Which of 11 crystals that contain sulfur has a Debye temperature of 301 K within 4 K is determined by PET-OMat-S calculations in UPET, one candidate at a time.

From earlier calculations, the candidates have the following volumes per atom.

| candidate | structure | volume per atom (Å³) |
|---|---|---|
| AlW4S8 | F-43m | 18.046 |
| Mg2Zn2TeS3 | P3m1 | 23.967 |
| ZnIn2S4 | Aem2 | 24.954 |
| Cu2GeSe2S | Cmc2_1 | 21.039 |
| Mg5Se2S3 | R3m | 24.584 |
| Mg3SnTe2S2 | P4/mmm | 24.633 |
| Na6ZnSe2S2 | Cmc2_1 | 23.451 |
| Cd6TeSe3S2 | P2 | 26.248 |
| CdSnPbS3 | P3m1 | 24.228 |
| NaLaSn2S6 | P4/mmm | 25.274 |
| AgS3 | Im-3m | 17.454 |

Among crystals that contain sulfur, a larger volume per atom has mostly gone with a lower Debye temperature in earlier results. The search uses this as a guide. We start with NaLaSn2S6, which gives 236 K. Too low, so we move to a smaller volume per atom: Cu2GeSe2S, with 21.039 Å³, gives 275 K. A straight line through the last two points meets the target at a volume per atom of about 18.216 Å³, so AlW4S8 (18.046 Å³) is next. It gives 302 K. This crystal satisfies the target within tolerance and is the one sought.